The aim is to find the pressure at which Zn6AgAu (R-3m) has a lattice parameter c of 21.58 Å, within 0.03 Å. The runs were made with PBE in VASP 6.6.1. Only the settings 0, 2.5, 5 and 7.5 GPa are available for runs.

The first run, at 7.5 GPa, gives 21.35 Å.
It is known that pressure usually shortens the lattice parameters. As the value obtained so far is too low, the search moves to 2.5 GPa, and the result there is 21.67 Å.
The last two results, joined by a straight line, reach the target at about 3.9 GPa. A run at 5 GPa, the nearest setting, gives 21.50 Å.
No setting reaches the target of 21.58 Å. The neighbouring settings 2.5 GPa and 5 GPa give results on either side of it, but neither lies within the tolerance. The closer of the two is 5 GPa, with 21.50 Å. A straight line between the two results crosses the target at about 3.8 GPa.

For reference, all of these runs are collected in the following table in the order they were carried out.

```
pressure (GPa),c (Å)
7.5,21.35
2.5,21.67
5,21.50
```